This search varies the biaxial strain in the (010) plane for Si3Sn3N8 (Pm). The target minimum direct gap is 2.651 eV, within 0.030 eV. Each run is a calculation with HSE06@PBE in GPAW 26.7.0. These calculations start from structures relaxed with another method, r2SCAN. The choice of setting is limited to -1.2, 0, +1.2 and +2.4 %.

Run 1 is at 0 %. It gives 2.857 eV. Above the target. One point gives no direction. Second run at +1.2 %: 2.667 eV. This is close enough. The search stops.